Which of 8 crystals that contain bismuth has a minimum direct gap of 0.4 eV, within 0.1 eV? The minimum direct gap is calculated for one candidate at a time with PBEsol in GPAW. The table below lists the mean nearest-neighbour distance of the candidates, as obtained in earlier calculations.

```
candidate  structure  mean nearest-neighbour distance (Å)
K2Be2BiAs      P-6m2                                2.735
BiF3            Pnma                                2.358
NaBiSe2          R3m                                2.729
BBiO4            I-4                                1.565
BaNaBi         P-62m                                3.389
Sr6BiSbN2      Fm-3m                                2.794
ScAg2BiS4       P2/m                                2.663
AlBiO3           R3c                                1.974
```

In crystals that contain bismuth, as earlier results show, those with a larger mean nearest-neighbour distance mostly have a smaller minimum direct gap. The search is directed accordingly. For BiF3, the first candidate, the minimum direct gap comes out as 5.1 eV. The result lies above the target. Moving to a larger mean nearest-neighbour distance, we calculate BaNaBi (mean nearest-neighbour distance 3.389 Å) and find 0.4 eV. This crystal is therefore the one that was sought, and the search ends after two runs.